Finding the biaxial strain in the (001) plane at which AlGaNi6 (P4/mmm) reaches a target in-plane stress

Here is how I found the biaxial strain in the (001) plane at which AlGaNi6 (P4/mmm) has an in-plane stress of 5.44 GPa, to within 0.70 GPa. All runs were done with PBEsol in VASP 6.6.1. The settings open to us are -3, -1.5, +1.5 and +3 %, and no other values can be run.

My starting point was +1.5 %, and the result there was 2.92 GPa.

Since the value was too low and more stretching needs more tensile stress, the sensible next step was +3 %. It gave 4.99 GPa.

Since this lies within the tolerance, the search was complete after two runs.